# Matching a wanted volume per atom among crystals of space group Cmce

My aim was a crystal with a volume per atom of 18.7 Å³, within 0.5 Å³, chosen from 12 crystals of space group Cmce. I calculated each candidate's volume per atom in turn with PBEsol in VASP 6.6.1.

I started from the known mean atomic mass of each candidate:

| candidate | mean atomic mass (u) |
|---|---|
| YSn2 | 108.78 |
| Bi | 208.98 |
| Ba2CuH6 | 38.25 |
| Cu3AgO2 | 55.08 |
| PtGe2 | 113.45 |
| PdGe2 | 83.89 |
| Sb2S | 91.86 |
| Ca2RuO4 | 35.03 |
| CoGe2 | 68.06 |
| Ag3AuSn4 | 124.43 |
| LaAs2 | 96.25 |
| Ga | 69.72 |

To pick the next candidate, I leaned on a pattern seen in earlier results for crystals of space group Cmce: where the mean atomic mass is higher, the volume per atom is mostly larger as well.

The search opens with Cu3AgO2, whose volume per atom turns out to be 13.8 Å³. Since the value is too low, I chose Sb2S, with a mean atomic mass of 91.86 u, which is higher. The result is 24.6 Å³. A linear estimate points to a mean atomic mass of roughly 71.77 u. Among the remaining crystals, Ga is closest at 69.72 u, and its result is 19.0 Å³. That meets the target of 18.7 Å³, so this crystal is the one.